**Looking through films with (10-10) faces that contain nitrogen for a given ionisation energy**

Our task is to find, among 8 films with (10-10) faces that contain nitrogen, a crystal with an ionisation energy of 5.159 eV, within 0.100 eV. Each candidate gets its own PBE calculation in Quantum ESPRESSO 7.5. The table below collects the band gap of each candidate, as earlier calculations give it.

| candidate | crystal structure | film | band gap (eV) |
|---|---|---|---|
| ScAl2Ga3N6(10-10) | P31m | 14.6 Å | 2.2 |
| Lu2Sc4Al3N9(10-10) | – | 8 Å, Lu at the surface | 0.5 |
| AlGa5N6(10-10) | P31m | 14.4 Å | 2.0 |
| YAl2N3(10-10) | P-3m1 | 13.4 Å | 0.2 |
| MgZrN2(10-10) | R-3m | 4.7 Å | 0.3 |
| ScGa3N4(10-10) | – | 11 Å, Sc at the surface | 1.3 |
| Sc2GaN3(10-10) | P-3m1 | 8.2 Å | 0.8 |
| Sc2AlN3(10-10) | – | 8 Å, Sc at the surface | 0.8 |

If we look at earlier results for films with (10-10) faces that contain nitrogen, a larger band gap mostly comes with a higher ionisation energy. We choose the next candidate with that in mind.

We start with Lu2Sc4Al3N9(10-10), and its ionisation energy comes out at 3.413 eV. Since we're below the target, we try ScGa3N4(10-10), with its larger band gap of 1.3 eV. It gives 3.518 eV. The result is below the target, so we go for a larger band gap. With ScAl2Ga3N6(10-10), at 2.2 eV, we get 5.913 eV. The linear estimate from our last two results points to a band gap of about 1.9 eV. We take AlGa5N6(10-10), nearest at 2.0 eV, and get 5.902 eV. We stop the search at this point. Every result so far, read together with the search rule, points to a band gap from 1.3 eV to 2.0 eV. None of the remaining candidates sits in that interval. Of everything we computed, AlGa5N6(10-10) comes closest with 5.902 eV.